## A screen of crystals that contain niobium for a target formation energy

Among 14 crystals that contain niobium, we look for one with a formation energy of -1.8918 eV/atom, within 0.0600 eV/atom, calculating the formation energy with rev-vdW-DF2 in CP2K 2026.2 for one candidate at a time.

Earlier calculations give the mean nearest-neighbour distance for every candidate, as summarised in the following table.

| candidate | structure | mean nearest-neighbour distance (Å) |
|---|---|---|
| Ti3Nb3Al2C4 | P-3m1 | 2.266 |
| Hf4Ta2NbC7 | C2/m | 2.256 |
| NbAs2 | I4/mmm | 2.787 |
| NbW3S8 | Pm | 2.434 |
| Ti2NbN3 | Pmmm | 2.134 |
| Ti4NbN5 | R-3m | 2.125 |
| Nb3SnS8 | P-4m2 | 2.510 |
| TaNbN | P4/nmm | 2.212 |
| HfNbC2 | P4/mmm | 2.271 |
| Hf4NbN5 | R-3m | 2.233 |
| Ti3Nb2VN6 | Amm2 | 2.120 |
| NbMo2 | I4/mmm | 2.754 |
| Ta3NbC2 | C2/m | 2.186 |
| TiNbN2 | I4_1/amd | 2.130 |

For crystals that contain niobium, earlier results indicate that the formation energy is mostly higher where the mean nearest-neighbour distance is larger. We rely on this when choosing candidates.

The first candidate is Hf4Ta2NbC7, with a formation energy of -1.0053 eV/atom.

The result exceeds the target, which points to a smaller mean nearest-neighbour distance. We therefore take Ti4NbN5 (2.125 Å) and obtain -1.8337 eV/atom.

This is close enough to -1.8918 eV/atom to satisfy the tolerance, and we take this crystal as the result.